**Searching over biaxial strain in the (0001) plane for a target mean nearest-neighbour distance in MgZnO2 (R-3m)**

At which biaxial strain in the (0001) plane does the mean nearest-neighbour distance of MgZnO2 (R-3m) come to 2.134 Å, within 0.002 Å? I answered this with PBE+D3 calculations in CP2K 2026.2. The settings are limited to 0, +0.8, +1.6 and +2.4 %, so any run has to use one of them.

My first run was at 0 %. It gave 2.131 Å. The current value is too low. Stretching a crystal usually moves its atoms apart, so I chose +0.8 % as the next setting. It gave 2.140 Å. This search ended without a match. 0 % and +0.8 % are next to each other among the available settings, and their results enclose 2.134 Å, yet both fall outside the tolerance. I record 0 % as the closest, with 2.131 Å. Interpolating linearly between them puts the target at about +0.27 %.